**Adjusting biaxial strain in the (100) plane to reach a specified effective hole mass in LaYAl2O6 (I-42m)**

The aim is to find the biaxial strain in the (100) plane at which LaYAl2O6 (I-42m) has an effective hole mass of 0.964 mₑ, within 0.004 mₑ. Each run is a PBEsol calculation in VASP. Calculations are limited to 0, +1, +2 and +3 %.

The first run, at 0 %, gives 1.054 mₑ. Because the first run sat at the edge of the range and its value was too high, the search can only move in one direction. +1 % is next and yields 0.985 mₑ. Not yet far enough. The search continues to +2 %, where the result is 0.962 mₑ. This is within the tolerance, and the search ends after three runs. By interpolation, the setting for exactly 0.964 mₑ is about +1.91 %.